The task is to find the biaxial strain in the (010) plane at which Ni3Ag2PdSn2 (Pm) has a volume per atom of 15.707 Å³, allowing a deviation of 0.020 Å³. To do so, we perform calculations with PBE in VASP. It should be kept in mind that runs are possible at -0.75, 0, +0.75 and +1.5 % and at no other settings.

We begin at 0 % and obtain 15.596 Å³. Our result is too low, and we use what is known to decide the next step. As stretching a crystal usually gives it more volume, the appropriate setting is +1.5 %. With it we obtain 15.822 Å³. The last two runs define a straight line, which crosses the target at approximately +0.74 %. At the nearest available setting, +0.75 %, we obtain 15.707 Å³. This lies within the tolerance, and we stop the search at this point.